Matching a target band gap in In2AsP (P-4m2) by varying the share of In replaced by Ga

We want to find the share of In replaced by Ga at which In2AsP (P-4m2) has a band gap of 0.38 eV, allowing a tolerance of 0.05 eV. The calculations use PBEsol in GPAW 26.7.0. Only the settings 25, 50, 75 and 100 % were available for the runs.

The first run, at 25 %, gives 0.22 eV. Since the value from the first run is too low and that run already used the end of the range, every remaining candidate lies on one side. The next candidate, 75 %, gives 0.62 eV. A straight line through the last two runs reaches the target at about 45 %. The nearest available setting is 50 %, which gives 0.49 eV. The target of 0.38 eV lies between the results for 25 % and 50 %. These are neighbouring settings, and neither is within the tolerance, so the search stops without a match. Of the two, 50 % is closer, at 0.49 eV. Drawing a straight line between the results, the target would be reached at about 40 %.

The complete set of runs, in order of execution, is given in the table that follows.

```
share replaced (%)  band gap (eV)
25                           0.22
75                           0.62
50                           0.49
```